## Finding the pressure that gives Y2TaNbO8 (P2) a target volume per atom

Here I determine, with MACE-MPA-0+D3(BJ) calculations in MACE, the pressure at which Y2TaNbO8 (P2) has a volume per atom of 11.860 Å³ within 0.040 Å³. My calculations cover 0, 4, 8 and 12 GPa and nothing else.

At 0 GPa, the first result is 12.451 Å³.

The last result was too high. Since pressure lowers the volume per atom, the target lies toward 4 GPa, and that run gave 12.132 Å³.

From a straight line through the last two points, the target should lie at about 7.4 GPa. The closest setting I can use is 8 GPa, and it gives 11.856 Å³.

This is within the tolerance, so I stopped after three runs.